To find the pressure that brings the lattice parameter c of ScGaN2 (P3m1) to 5.1858 Å (tolerance 0.0050 Å), we ran a series of LDA calculations in CP2K 2026.2. Within this study, runs can be made at 0, 1.5, 3 and 6 GPa and at no other setting.

Our initial setting of 3 GPa gives 5.1376 Å. At this stage the result was too low. It is known that pressure usually shortens the lattice parameters, so 1.5 GPa was chosen next, giving 5.1625 Å.

A straight line through the last two runs reaches the target at about 0.1 GPa. The nearest available setting, 0 GPa, gives 5.1859 Å. The result agrees with the target of 5.1858 Å within the tolerance, so the search stopped here.

Below, each run discussed in this section is listed in the sequence in which it was made.

\begin{tabular}{lr}
\hline
pressure (GPa) & c (Å) \\
\hline
3 & 5.1376 \\
1.5 & 5.1625 \\
0 & 5.1859 \\
\hline
\end{tabular}